**The volume per atom of Cs2BaZrS4 (P-3m1) as the pressure is varied**

At which pressure does the volume per atom of Cs2BaZrS4 (P-3m1) come to 29.7 Å³, within 0.2 Å³? We answered this with PBE calculations in GPAW. Only 0, 0.5, 1 and 2 GPa are available as settings for the runs.

Starting at 0 GPa, we obtain 31.4 Å³. It is known that pressure lowers the volume per atom. The result so far was too high, so the next setting was 1 GPa. This gave 30.3 Å³. From a straight line through the last two results, the target lies at about 1.55 GPa. At 2 GPa, the closest setting, the value is 29.4 Å³. 1 GPa and 2 GPa are adjacent settings, and the target of 29.7 Å³ falls between their results. Neither result lies within the tolerance. The search therefore ends without a match. The nearest result is 29.4 Å³, from 2 GPa. By linear interpolation, the target would be reached near 1.67 GPa.